Target: a volume per atom of 17.37 Å³ for SnO (P4/nmm), within 0.03 Å³. Parameter: strain along [110] under uniaxial stress. Method: r2SCAN+D3(BJ) in VASP. Calculations are available only at the following settings: -2.4, -1.2, 0, +1.2 and +2.4 %.

A first calculation at +2.4 % yields 17.49 Å³. So far the value is too high. It is known that stretching a crystal usually gives it more volume. The next setting is therefore +1.2 %, which gives 17.36 Å³. The deviation from the target is within the tolerance, which ends the search.